## Which pressure brings Si5GeN8 (R-3m) to the desired volume per atom

For Si5GeN8 (R-3m), the aim was to find the pressure at which the volume per atom reaches 8.64 Å³, to within 0.01 Å³. The calculations were made with PBE in VASP. The calculations can only be carried out at 0, 1.5, 3 and 6 GPa, so the answer is limited to these settings.

The starting point was 6 GPa, where the result was 8.55 Å³. It is known that pressure lowers the volume per atom. As the value was too low, the next run used 1.5 GPa, and the result was 8.68 Å³. The last two runs, joined by a straight line, suggest about 2.9 GPa. At 3 GPa, the nearest setting available, the result was 8.64 Å³. As this is within the tolerance, no further runs were needed. The search took three runs in total.